Among 12 crystals that contain tantalum, one with a density of states near the Fermi level of 0.18 states/eV per atom, within 0.02 states/eV per atom, is sought. The density of states near the Fermi level is calculated for one candidate after another with HSE06 in the unnamed plane-wave code. Structures relaxed previously with r2SCAN were used for these calculations. Known values of the mean atomic mass are given for all candidates in the following table.

```
candidate  structure  mean atomic mass (u)
TaNbN2          Pmm2                  75.5
Ta2WN3          Amm2                  98.0
Hf2TaSi2      P4/mbm                 118.8
TaWMoP3           R3                  92.3
TaCo2Cu       P4/mmm                  90.6
TiTaV2Ge2       P4mm                  79.3
ZrTaNbSi6         P2                  59.3
TaPd8         I4/mmm                 114.7
Ta5CoMo4      P4/mmm                 134.7
Ta2Ni3        P4/nmm                 107.6
Ta8Pt         I4/mmm                 182.5
Ta5RuW4       P4/mmm                 174.1
```

The choice is guided by earlier results for crystals that contain tantalum, in which those with a higher mean atomic mass mostly have a higher density of states near the Fermi level.

TaPd8 is calculated first and yields 0.40 states/eV per atom. As the value is too high, ZrTaNbSi6 is calculated next, its mean atomic mass being lower at 59.3 u. The result is 0.18 states/eV per atom. With this result, the search is concluded. This crystal meets the target.